Tuning the volume per atom of W (bcc) by share of W replaced by Mn

Using SevenNet with SevenNet-0, the search determines the share of W replaced by Mn at which the volume per atom of W (bcc) equals 11.148 Å³, within a tolerance of 0.300 Å³. No runs can be made between the listed settings, which are 0, 25, 50, 75 and 100 %.

The search begins at 75 %, where the calculation gives 12.444 Å³. The value lies above the target. Since one run alone does not reveal the direction, a second run is made at 25 %, which gives 15.377 Å³. Drawing a straight line through the two most recent results puts the target near 97 %, so the next run uses the closest available setting, 100 %, and obtains 11.027 Å³. This meets the target within the allowed tolerance, and the search ends with three runs in total.